## Al4GaP5 (I-4): finding the thickness of a film with (100) faces for a given electron affinity

Find the thickness of a film with (100) faces that brings the electron affinity of Al4GaP5 (I-4) to 4.93 eV within 0.02 eV. Calculations use HSE06@PBE in GPAW. The geometries used here come from relaxations with PBEsol. Restrict the search to 4.3, 8.6, 13 and 17.3 Å, since these are the only settings at which runs can be carried out.

Starting at 8.6 Å, the calculation gives 4.67 eV.

The value is below the target. With a single run the direction is unknown, so we try 4.3 Å, which gives 4.92 eV.

The target of 4.93 eV is met at 4.3 Å (4.92 eV), after two runs.